The volume per atom of SrCaRu2O6 (I-42m) is to be brought to 11.38 Å³, within 0.03 Å³, by a suitable choice of pressure. The calculations use PBEsol in VASP. The choice is limited to 0, 2.5, 5 and 7.5 GPa, since these are the only settings at which runs can be made.

Starting at 0 GPa, the calculation gives 11.59 Å³. Here the value is too high, and pressure lowers the volume per atom. This points to 2.5 GPa as the next setting, which yields 11.44 Å³.

The result approached the target but fell short, so the search continues at 7.5 GPa, which gives 11.16 Å³. The target lies between the results at 2.5 GPa and 7.5 GPa, so the next run is at 5 GPa, between them. It gives 11.29 Å³. Since the results for 2.5 GPa and 5 GPa bracket 11.38 Å³ but neither is within the tolerance, no available setting meets the target. The closest result, 11.44 Å³, comes from 2.5 GPa. A linear estimate between the two puts the target at approximately 3.5 GPa.